Search over pressure for Li2NbBiSe6 (R-3). Target density of states near the Fermi level: 0.45 states/eV per atom ± 0.01 states/eV per atom. Method r2SCAN, program VASP. The crystal structures used here had been relaxed with PBEsol. Runs are possible only at 0, 1.5, 3 and 6 GPa.

The first calculation, at 0 GPa, returns 0.62 states/eV per atom. Run one sat at the edge of the available settings and came out too high. With one side left to search, 3 GPa is next. Result: 0.50 states/eV per atom.

Moving further in the same direction, to 6 GPa: 0.45 states/eV per atom. Close enough to the target of 0.45 states/eV per atom. Search finished.